Which of the crystals of space group P3m1 has the wanted mean nearest-neighbour distance

Which of 9 crystals of space group P3m1 has a mean nearest-neighbour distance of 2.6732 Å, within 0.0200 Å? The mean nearest-neighbour distance is calculated for one candidate at a time, with r2SCAN in GPAW. We already have the mean atomic mass for all candidates:

| candidate | mean atomic mass (u) |
|---|---|
| Ti2CN | 30.4 |
| CdHg2Se3 | 125.1 |
| Zn5HgTe3S3 | 83.9 |
| RuPbAsP | 103.5 |
| RuWCN | 77.7 |
| AlGa3In2As6 | 76.3 |
| Ti3Ta2Cu5 | 82.3 |
| Si3Sn2C | 55.6 |
| InCuAu2Sb | 138.8 |

The choice is guided by earlier results. In crystals of space group P3m1, a higher mean atomic mass mostly comes with a larger mean nearest-neighbour distance. Candidate one is Zn5HgTe3S3. Its calculated mean nearest-neighbour distance is 2.4641 Å. The value is below the target. Next is RuPbAsP, with a higher mean atomic mass of 103.5 u. It gives 2.4178 Å. This goes against the rule of thumb. RuPbAsP moved the result away from the target. Other factors matter besides mean atomic mass. The search continues. Since the value is below the target, a crystal with a higher mean atomic mass comes next. InCuAu2Sb, whose mean atomic mass is 138.8 u, yields 2.7168 Å. Draw a straight line through the last two results. It reaches the target near a mean atomic mass of 133.7 u. The closest remaining candidate is CdHg2Se3 (125.1 u), which gives 2.6699 Å. The result matches 2.6732 Å within the tolerance. The search among the crystals stops here.